For SnO2 (rutile), which biaxial strain in the (100) plane brings the density to 6.830 g/cm³, within 0.005 g/cm³? We calculate it with r2SCAN, using VASP. Only -0.75, 0, +0.75 and +1.5 % are possible settings for a run here.

Run one, at +1.5 %: 6.798 g/cm³. We are too low at the moment. We know that stretching a crystal usually lowers its density. That points to +0.75 %, which gives 6.832 g/cm³. The result matches 6.830 g/cm³ within the tolerance, which ends the search after two runs.